Calculations with r2SCAN in VASP were used to locate the strain along [001] under uniaxial stress at which the volume per atom of WO3 (P4/ncc) came to 13.666 Å³, within 0.010 Å³. Only the settings -0.75, 0, +0.75 and +1.5 % were available for the calculations.

The first run, at 0 %, gave 13.591 Å³.

The next step followed from the fact that stretching a crystal usually gives it more volume. Given that the value so far was too low, +0.75 % was evaluated and produced 13.659 Å³.

This met the target of 13.666 Å³ within the tolerance, completing the search after two runs.